At which pressure the lattice parameter a of AlCuAg2 (P4/mmm) reaches 3.96 Å, within 0.01 Å, is determined below by a series of PBEsol calculations in GPAW. The available runs are restricted to the settings 0, 4, 8 and 16 GPa.

Starting at 0 GPa, the calculation returns 4.00 Å. As the current value is too high and pressure usually shortens the lattice parameters, the search moves to 8 GPa. The result there is 3.93 Å. From the last two runs, a linear estimate puts the target at approximately 4.6 GPa. The next run is therefore at 4 GPa, the nearest setting available, and gives 3.96 Å. With this result the target of 3.96 Å is met within the tolerance, and the search ends.

The runs described above are listed below in the order in which they were performed.

```
pressure (GPa)  a (Å)
0                4.00
8                3.93
4                3.96
```